Calculations with rev-vdW-DF2 in VASP 6.6.1 were run on 9 point defects in crystals that contain molybdenum, one at a time, to find one whose substitution energy reached 2.924 eV within 0.200 eV. Earlier calculations had given the distance to the site's neighbours for every candidate. These values are listed below.

| candidate | crystal structure | defect | mean distance to neighbours (Å) |
|---|---|---|---|
| WMoSe2S2 | P-6m2 | Te-doped, cell of 24 atoms | 2.71 |
| WMo3Te8 | Pm | Se-doped, cell of 24 atoms | 2.54 |
| W3MoSe4S4 | Pmm2 | Cl-doped, cell of 24 atoms | 2.48 |
| WMoTe3Se | P3m1 | S-doped, cell of 24 atoms | 2.44 |
| NbMoSe3S | P3m1 | In-doped, cell of 36 atoms | 2.77 |
| WMoS4 | P-6m2 | Nb-doped, +1.6% biaxial strain in the (0001) plane, cell of 24 atoms | 2.45 |
| Mo2Te3Se | P3m1 | Br-doped, cell of 24 atoms | 2.66 |
| Mo2TeSe3 | P3m1 | In-doped, cell of 24 atoms | 2.85 |
| WMoTe2Se2 | P3m1 | Sb-doped, cell of 36 atoms | 2.79 |

Previous results for point defects in crystals that contain molybdenum had shown that the substitution energy was mostly higher where the distance to the site's neighbours was larger. This was used to pick candidates. Started with In-doped NbMoSe3S, which gave 3.764 eV. Since the value was too high, the next candidate needed a smaller distance to the site's neighbours. Br-doped Mo2Te3Se, at 2.66 Å, was run and gave 0.363 eV. A linear estimate gave a distance to the site's neighbours of about 2.74 Å for the target. Among the remaining crystals, Te-doped WMoSe2S2 (2.71 Å) came nearest. It gave 0.954 eV. Stopped the search after three runs. The results and the search rule placed the distance to the site's neighbours of the wanted crystal between 2.71 Å and 2.77 Å. No remaining candidate had a distance to the site's neighbours in that range. The closest was In-doped NbMoSe3S, with 3.764 eV.